The question here is at which biaxial strain in the (0001) plane the density of Sb (R-3m) reaches 7.000 g/cm³, within 0.004 g/cm³. I answered it with revPBE+D3(BJ) calculations in Quantum ESPRESSO. I could run the calculations only at the following settings: -1.5, -1, -0.5 and 0 %.

The starting point was −1.5 %, where the value came out as 7.082 g/cm³. It is known that stretching a crystal usually lowers its density. Because the current value was too high, this pointed to −1 % as the next setting, and the run there gave 7.055 g/cm³. A straight line through the last two runs reaches the target at about +0.02 %. The nearest available setting is 0 %, and it gave 7.000 g/cm³. This is within the tolerance, so the search ended there after three runs.